Using MACE-MPA-0 in MACE, we looked for the pressure at which the volume per atom of Ba2HfO4 (I4/mmm) comes to 15.7 Å³, allowing a deviation of 0.1 Å³. The available runs are restricted to 0, 4, 8 and 12 GPa, and intermediate settings were not computed.

We started at 8 GPa, which gives 16.1 Å³. The value so far is too high, and since pressure lowers the volume per atom, the next run moved to 12 GPa, which gave 15.7 Å³. With this the target of 15.7 Å³ is met within the tolerance, and the search is complete.